Determination of the pressure that yields a prescribed effective electron mass in ZnPbSeS (P3m1)

At which pressure does the effective electron mass of ZnPbSeS (P3m1) come to 0.660 mₑ, within 0.006 mₑ? This is determined below with PBE in VASP. The settings considered here are restricted to 0, 2, 4 and 6 GPa.

The search is begun at 4 GPa, where 0.693 mₑ is found. Since the value is too high and the direction of change is not yet known, a second calculation is carried out at 2 GPa, yielding 0.724 mₑ.

A linear estimate from the last two runs places the target near 6.1 GPa. The closest setting available is 6 GPa, and it yields 0.657 mₑ. This lies within the tolerance, and the search was concluded after three runs.